Objective: a band gap of 0.894 eV ± 0.010 eV for AlGa2As3 (Imm2), reached by adjusting the biaxial strain in the (001) plane. Method: PBEsol, run in GPAW. The search is confined to -0.8, 0, +0.8 and +1.6 %, since runs are possible at these settings only.

At 0 %, the first calculation yields 0.860 eV. Since the value is too low and one run does not show the trend, the next run is at +0.8 %. Result: 0.751 eV. The last step went the wrong way. The next run is on the other side, at -0.8 %, and gives 0.893 eV. That meets the target of 0.894 eV within the set tolerance, so no further runs are needed.